**The static permittivity of Mg2ZnO3 (P-3m1) as a function of biaxial strain in the (11-20) plane**

For Mg2ZnO3 (P-3m1), the static permittivity depends on the biaxial strain in the (11-20) plane. We look for the setting that gives 13.5, within 0.1, using PBEsol in VASP. Not every setting can be computed. The runs are limited to -1, -0.5, 0, +0.5 and +1 %.

The first run, at 0 %, gives 13.8. Too high. Since one run gives no direction, the next run is at +0.5 %, and it yields 14.3. Following the straight line through the last two runs leads to about −0.30 %. So the next run is at −0.5 %, which yields 13.5. This is within the tolerance of the target, so the search ends after three runs.